**Which of the crystals that contain selenium has the density we need**

Here is the search for a density of 5.6 g/cm³, within 0.1 g/cm³, among 10 crystals that contain selenium. The density was calculated for one candidate at a time, with LDA in SIESTA. The mean atomic mass of each candidate, which was already available, is shown in the table that follows.

\begin{tabular}{lrr}
\hline
candidate & structure & mean atomic mass (u) \\
\hline
Sn2Pb2SeS3 & Cm & 103 \\
Ga4TeSe3 & P6\_3mc & 80 \\
BiSbSe3 & Immm & 114 \\
In2CuBiSe2 & I-4m2 & 110 \\
CaCuSe2 & P4/mmm & 65 \\
TaWSe2S2 & P-6m2 & 98 \\
Zn3SeS2 & Cc & 57 \\
Nb2Bi2TeSe7 & Pm & 107 \\
Al2Ga2In4Se5S3 & Pm & 71 \\
Al3InSe4 & Cm & 64 \\
\hline
\end{tabular}

Past results for crystals that contain selenium show the mean atomic mass and density rising together for the most part, with a higher mean atomic mass generally meaning a higher density. That shaped the order of the search.

First up was TaWSe2S2, at 8.6 g/cm³. With the result too high, I turned to Zn3SeS2, which has a lower mean atomic mass (57 u), and obtained 4.7 g/cm³. A linear estimate based on the last two runs points to a mean atomic mass of about 66 u, so I took CaCuSe2, whose mean atomic mass of 65 u is the nearest remaining. It gave 5.0 g/cm³. Drawing a straight line through the two latest results gives about 81 u for the mean atomic mass. Ga4TeSe3, at 80 u, is the nearest of the remaining crystals, and its result was 5.3 g/cm³. No luck, I'm sorry to say. The search is done, and whilst the results and the guiding rule suggest a mean atomic mass somewhere from 80 u to 98 u, there isn't an untried candidate within those bounds. Of everything tested, Ga4TeSe3 came nearest, at 5.3 g/cm³.